We have 9 crystals of space group P6_3/mmc that contain nitrogen, and we want to find one with a density of states near the Fermi level of 0.65 states/eV per atom, within 0.01 states/eV per atom. The density of states near the Fermi level is calculated with LDA in VASP 6.6.1, one candidate at a time. The table below lists the mean atomic mass of each candidate, which is already known:

```
candidate	mean atomic mass (u)
NbN	53.46
Ti2AlN	34.18
WMoN2	76.95
CrN	33.00
Hf2AlN	99.49
Ti2GaN	44.87
WN	98.92
Nb2AlN	56.70
MoN	54.98
```

When we choose among the candidates, a pattern from earlier results helps. In crystals of space group P6_3/mmc that contain nitrogen, those with a higher mean atomic mass mostly have a lower density of states near the Fermi level. Our first choice is Ti2AlN, and the calculation gives 0.45 states/eV per atom. Too low, so next comes CrN with a lower mean atomic mass of 33.00 u, giving 0.65 states/eV per atom. Because this result is within the tolerance, this crystal is the one we were looking for.